## Selecting from crystals that contain zinc by formation energy

Using AM05 in SIESTA 5.4.2, we calculate the formation energy of one candidate after another from 12 crystals that contain zinc until one comes within 0.0900 eV/atom of -1.8899 eV/atom.

For each candidate we already know the mean atomic mass, as listed below.

```
candidate	structure	mean atomic mass (u)
ZnCd3Te3Se	Amm2	108.05
Zn4SeS3	P-43m	54.58
Ca3ZnO4	Cmmm	31.20
Zn6Se5S	P3m1	68.27
Mg3Zn4Se5S2	R3m	56.67
ZnCdSn2O4	P4/mmm	59.90
Ca3ZnF8	Cmmm	28.13
ZnCd2HgSe2S2	P3m1	89.11
Mg3ZnO4	R3m	25.29
Mg3Zn3Te2Se4	Cm	70.01
MgZn2O3	C222_1	33.84
ZnTe	P6_3mc	96.49
```

The choice is guided by earlier results for crystals that contain zinc, in which those with a higher mean atomic mass mostly have a higher formation energy as well.

1. For the first candidate, Zn6Se5S, the formation energy comes out at -0.6251 eV/atom.
2. The result is above the target. We therefore move to a lower mean atomic mass and take MgZn2O3 (33.84 u), which gives -1.8339 eV/atom.

That matches the target, -1.8899 eV/atom, and the search ends here.